TiSnPb2O6 (Pmm2): finding the biaxial strain in the (001) plane that gives a chosen strain normal to the plane

Which biaxial strain in the (001) plane puts the strain normal to the plane of TiSnPb2O6 (Pmm2) at -1.0 %, within 0.2 %? Calculations with PBEsol in Quantum ESPRESSO 7.5 settle it. Runs are only available at -1.5, -0.75, +0.75 and +1.5 %.

A first run at -1.5 % gives 2.7 %. Since a crystal that is stretched in a plane usually gets thinner across it and the value so far is too high, -0.75 % is the next setting to try. It gives 1.1 %. A straight line through the last two runs reaches the target at about +0.23 %. The nearest available setting is +0.75 %, which gives -0.9 %. That is close enough, so the search stops after three runs.